**Search over share of Ge replaced by Si for the density of VMoGe4 (Cmme)**

At which share of Ge replaced by Si does the density of VMoGe4 (Cmme) reach 5.38 g/cm³, within 0.10 g/cm³? Calculations with PET-OMat-S in UPET answer this. The data set covers 0, 25, 50, 87.5 and 100 % and no other settings.

First run: at 87.5 %, 5.78 g/cm³.

The result is above the target. A second run at 25 % shows the direction. It gives 7.42 g/cm³.

The last step went the wrong way. The next run is at 100 %, on the other side. It gives 5.41 g/cm³.

That is within the tolerance. In total the search took three runs.